### Finding the strain along [010] under uniaxial stress that gives SrSnO3 (Imma) its target density

We want the strain along [010] under uniaxial stress at which the density of SrSnO3 (Imma) comes to 6.315 g/cm³, give or take 0.006 g/cm³. Calculations with PBEsol+D3(BJ) in SIESTA 5.4.2 should tell us. For this study, runs are limited to 0, +1.2, +2.4 and +3.6 %, with nothing in between.

We start at 0 % and get 6.352 g/cm³.

So far the result is too high. We know that stretching a crystal usually lowers its density, so that points to +2.4 % as the next setting. It gives 6.271 g/cm³.

A linear estimate from the last two points puts the target near +1.1 %, so we run the closest setting, +1.2 %, and get 6.312 g/cm³.

The search ends here, since this is within the tolerance. Total: three runs.